The task is to find, among 12 crystals of space group Imm2, a crystal whose mean nearest-neighbour distance is 2.1789 Å within 0.0200 Å. Each candidate is calculated in turn with r2SCAN, using VASP 6.6.1. Each candidate's mean atomic mass is available in advance, and the values are set out below.

\begin{tabular}{lr}
\hline
candidate & mean atomic mass (u) \\
\hline
BaSrPb2O6 & 74 \\
Al3SbP2 & 44 \\
Si4Ge5Sn & 59 \\
HfTi2TaO8 & 49 \\
GaSbTeS2 & 77 \\
BiSb3Te4Se2 & 124 \\
Mg2CdSe2S & 59 \\
Ta2NbV2C5 & 62 \\
B3SbP2 & 36 \\
BaSrZr2O6 & 50 \\
Al5P4N & 27 \\
Ga3SbP2 & 65 \\
\hline
\end{tabular}

We are guided by earlier results for crystals of space group Imm2: within this group, a higher mean atomic mass mostly goes with a larger mean nearest-neighbour distance.

For the first candidate, Al3SbP2, we obtain a mean nearest-neighbour distance of 2.4160 Å. To bring the value down, we move to Al5P4N, whose mean atomic mass of 27 u is lower. Its result is 2.1842 Å. With this result we have found the crystal sought, and the search ends.